### Exercise: the strain along [1-100] under uniaxial stress that gives NaSr3BiO6 (R-3c) a chosen density

Exercise: at which strain along [1-100] under uniaxial stress does the density of NaSr3BiO6 (R-3c) reach 5.55 g/cm³, within 0.01 g/cm³? Calculations with MACE-MPA-0 in MACE answer this. The available settings are limited to -1.2, 0, +1.2 and +2.4 %.

The first run, at 0 %, gives 5.62 g/cm³. Because stretching a crystal usually lowers its density, a result that is too high calls for +1.2 % next. It gives 5.59 g/cm³. Drawing a straight line through the last two points puts the target near +2.8 %. We run the nearest setting, +2.4 %, and get 5.55 g/cm³. This lies within the tolerance, so the search ends after three runs.